**Searching crystals of three elements for a target maximum zone-centre phonon frequency without LO shift**

Using PBE+D3(BJ) in the unnamed plane-wave code, we calculate the maximum zone-centre phonon frequency without LO shift of 11 crystals of three elements one at a time until one lies within 10.0 cm⁻¹ of 243.5 cm⁻¹. The following table gives the bulk modulus of the candidates, taken from earlier calculations.

\begin{tabular}{lrr}
\hline
candidate & structure & bulk modulus (GPa) \\
\hline
HfTaSe4 & P2/m & 42 \\
GaInS2 & R3m & 31 \\
Mo4Te3Se5 & Pm & 51 \\
GaInTe2 & P6\_3mc & 24 \\
WMoSe4 & P-6m2 & 56 \\
Hf2CS2 & I4/mmm & 63 \\
SnPbO3 & Cmcm & 94 \\
GaAgO2 & P4/mmm & 111 \\
GaIn3Se4 & P3m1 & 27 \\
HfPt3Te8 & C2/m & 54 \\
Ga2SbBr & Cm & 16 \\
\hline
\end{tabular}

Among crystals of three elements, a higher bulk modulus has mostly gone with a higher maximum zone-centre phonon frequency without LO shift in earlier results. The search uses this to choose candidates.

First we calculate GaAgO2: the maximum zone-centre phonon frequency without LO shift is 643.1 cm⁻¹. The result exceeds the target. We pick a crystal with a lower bulk modulus, Mo4Te3Se5 at 51 GPa, and obtain 330.7 cm⁻¹. The last two results, joined by a straight line, point to a bulk modulus near 34 GPa. Running GaInS2, whose bulk modulus of 31 GPa is the nearest among those left, gives 321.9 cm⁻¹. The value is too high. Ga2SbBr, with a lower bulk modulus of 16 GPa, comes next and gives 232.7 cm⁻¹. A straight line through the last two results puts the target at a bulk modulus of about 18 GPa. Of those left, GaInTe2 comes nearest (24 GPa), and it gives 243.3 cm⁻¹. With this result the target of 243.5 cm⁻¹ is met, and the search among the crystals is complete.